We want the strain along [001] under uniaxial stress at which BaHf2PbO6 (Pmm2) has a band gap of 3.432 eV, give or take 0.007 eV. To find it we run PBE calculations with SIESTA 5.4.2. Keep in mind, though, that runs are possible at 0, +0.8, +1.6 and +2.4 % and nowhere in between.

We start at 0 %, which gives 3.356 eV. An extreme setting was tried first, and its value is too low. The search therefore moves to the remaining side, starting with +0.8 %, which yields 3.385 eV. From the last two runs, a straight line suggests about +2.10 %. So +2.4 % is next, being the nearest we have, and it comes out at 3.447 eV. With the target bracketed by +0.8 % and +2.4 %, +1.6 % is the natural next setting. It gives 3.414 eV. Here the search ends without a setting that works. The target of 3.432 eV lies between the results for +1.6 % and +2.4 %, which are neighbours among the available settings, but neither result is within the tolerance. The closer of the two is +2.4 %, with 3.447 eV, and a straight line between the two results would reach the target at about +2.04 %.